### The strain normal to the plane of MgS (P6_3mc) as a function of biaxial strain in the (0001) plane

At which biaxial strain in the (0001) plane does the strain normal to the plane of MgS (P6_3mc) come to 1.0 %, within 0.2 %? We answer this with LDA calculations in GPAW. Runs are available at -2.4, -1.2, +1.2 and +2.4 % and at no other setting.

A first calculation at +1.2 % gives -1.2 %. With the value too low, the study turns to the side that the physics favours, because a crystal that is stretched in a plane usually gets thinner across it. It runs -2.4 % and obtains 2.2 %.

A straight line through the last two runs reaches the target at about -1.1 %. The nearest available setting, -1.2 %, gives 1.1 %. The result lies within the tolerance, which ends the search after three runs.